# Screening single layers for a target ionisation energy

The search covers 13 single layers, and ends when a candidate with an ionisation energy of 7.1 eV, within 0.1 eV, is found. Each RPBE calculation is done in VASP. Earlier calculations give the following mean nearest-neighbour distance for the candidates:

```
candidate  mean nearest-neighbour distance (Å)
HfSnS4                                    2.58
HfSnSe2S2                                 2.63
PbO                                       2.37
CaBr2                                     2.97
WS2                                       2.43
MoTe2                                     2.75
ZrBrN                                     2.42
MgO                                       2.02
CdBr2                                     2.87
PbBr2                                     3.11
CaCdCl4                                   2.74
WMoS4                                     2.42
WTe2                                      2.75
```

For single layers, previous results suggest that the ionisation energy is mostly higher when the mean nearest-neighbour distance is larger, and the candidates are chosen with this in mind.

WS2 is tried first and gives 5.6 eV. The value is below the target. The next candidate has a larger mean nearest-neighbour distance: MoTe2, at 2.75 Å, which gives 4.8 eV. MoTe2 goes against the expected trend, moving the result away from the target. Other factors besides the mean nearest-neighbour distance must matter. As the result is too low, the search moves to a larger mean nearest-neighbour distance, choosing PbBr2 (3.11 Å). This gives 7.0 eV. This is the crystal being sought, so the search ends here.